**The volume per atom of SiGeO4 (P-6m2) as a function of pressure**

Calculations with r2SCAN, done in VASP 6.6.1, are used to find the pressure at which the volume per atom of SiGeO4 (P-6m2) comes to 18.8 Å³, within a tolerance of 0.1 Å³. For reference, the available settings are 0, 2, 4 and 8 GPa, and no others.

A first run is made at 8 GPa. The result is 17.8 Å³. A value that is too low calls for a change of setting, and pressure lowers the volume per atom. The next choice is 4 GPa, with a result of 18.2 Å³. From the last two runs, a linear estimate gives roughly -2.0 GPa. The next run is at 0 GPa, the nearest available setting, with a result of 18.8 Å³. This falls within the tolerance, so the search is complete.

Below, the runs described in this text are set out in the order they were done.

```
pressure (GPa)  volume per atom (Å³)
8                               17.8
4                               18.2
0                               18.8
```